## Finding the biaxial strain in the (10-10) plane that gives KSnAs (P6_3mc) a desired density

Calculations with SCAN in VASP are used to determine the biaxial strain in the (10-10) plane at which KSnAs (P6_3mc) reaches a density of 4.098 g/cm³, allowing a deviation of 0.010 g/cm³. Calculations are available only at -2, -1, 0, +1 and +2 %, so the answer can be given only in terms of these settings.

A first calculation at −2 % gives a value of 4.213 g/cm³. It is established that stretching a crystal usually lowers its density. As the value found up to this point is too high, the search continued at −1 %, where the calculation gave 4.153 g/cm³.

Drawing a straight line through the two most recent runs places the target at roughly −0.1 %, so the next run is made at the nearest available setting, 0 %, and gives 4.095 g/cm³. This falls within the tolerance around the target of 4.098 g/cm³, so the search closes after three runs.